### Screening crystals of space group R3 for a chosen minimum optical phonon frequency

Which of 9 crystals of space group R3 has a minimum optical phonon frequency of 79.3 cm⁻¹, within 4.0 cm⁻¹? The minimum optical phonon frequency is calculated with SevenNet-l3i5 in SevenNet, one candidate at a time.

The volume per atom of the candidates, taken from earlier calculations, is listed below.

```
candidate   volume per atom (Å³)
YAlGa2O6                  10.841
ScAl3O6                    9.460
MgCdSn2O6                 12.598
FeNi3Si4                  11.275
GeSb2O6                   13.899
LiTi2SbS6                 20.056
Li2NbVS6                  18.617
Li2TaNbSe6                22.611
ZnCuSi2O6                  9.216
```

In earlier results for crystals of space group R3, volume per atom and minimum optical phonon frequency mostly move in opposite directions, a larger volume per atom coming with lower values of minimum optical phonon frequency. The next candidate is chosen accordingly.

For GeSb2O6, the first candidate, the minimum optical phonon frequency is 95.8 cm⁻¹. This is above the target. A candidate with a larger volume per atom should help, and Li2NbVS6 has one, at 18.617 Å³. Its result is 79.3 cm⁻¹. This crystal is the one looked for, found after two runs.